**Finding a target c-axis phonon-limited resistivity at 300 K among crystals of space group P4mm**

We are looking among 13 crystals of space group P4mm for one with a c-axis phonon-limited resistivity at 300 K of 56.22 μΩ cm, give or take 2.00 μΩ cm. Candidates are calculated one by one with PBEsol in the unnamed code. We already have the Drude plasma energy of every candidate from earlier calculations. The table sums it up.

| candidate | Drude plasma energy (eV) |
|---|---|
| Ta2Si3Ge | 5.5 |
| NbWSi3Ge | 3.7 |
| Al3NiRhRu | 4.4 |
| Al3NiCuPt | 6.3 |
| CoCu2Mo | 5.0 |
| Zr2Ti2SiGe | 3.5 |
| CuAgIrRu | 5.0 |
| AlCu2Ag | 8.2 |
| TaAl3Rh2 | 2.8 |
| TiTaAlMo | 3.2 |
| Al3NiPtRh | 5.4 |
| TiTaRe2 | 5.9 |
| PtRhIr2 | 7.8 |

Earlier work on crystals of space group P4mm gives a useful rule of thumb: higher Drude plasma energy, mostly lower c-axis phonon-limited resistivity at 300 K. That is what steers the next pick. Starting with Al3NiCuPt, we get a c-axis phonon-limited resistivity at 300 K of 17.42 μΩ cm. Since the value is too low, we try TaAl3Rh2, which has a lower Drude plasma energy of 2.8 eV. Result: 56.30 μΩ cm. This crystal fits the requirement, which wraps up the search after two runs.